### Locating a specified minimum direct gap among crystals that contain fluorine

Candidates: 10 crystals that contain fluorine. The minimum direct gap of each is calculated in turn with LDA in Elk 10.4.9 until one reaches 1.730 eV within 0.200 eV. The crystal structures were relaxed beforehand with a different method, PBE.

For guidance, the already known mean atomic mass of the candidates is tabulated below.

```
candidate  structure  mean atomic mass (u)
Sr3CdF8        Pm-3m                 43.94
NaHF2           R-3m                 15.50
Ca3MgF8         Cmmm                 24.71
CsRbClF         P4mm                 68.21
CaF2        fluorite                 26.02
LiAgF2         I-42d                 38.20
CsAgF2          R-3m                 69.69
Ba3CaF8        Pm-3m                 50.34
PbF2        fluorite                 81.73
AlF3       ReO3 type                 20.99
```

Among crystals that contain fluorine, mean atomic mass and minimum direct gap mostly move in opposite directions in earlier results: a higher mean atomic mass goes with a smaller minimum direct gap. The search uses this. Sr3CdF8 is calculated first. Its minimum direct gap is 4.566 eV. Since the value exceeds the target, CsAgF2 is chosen next for its higher mean atomic mass of 69.69 u. Result: 1.774 eV. This is the crystal sought, and the search ends.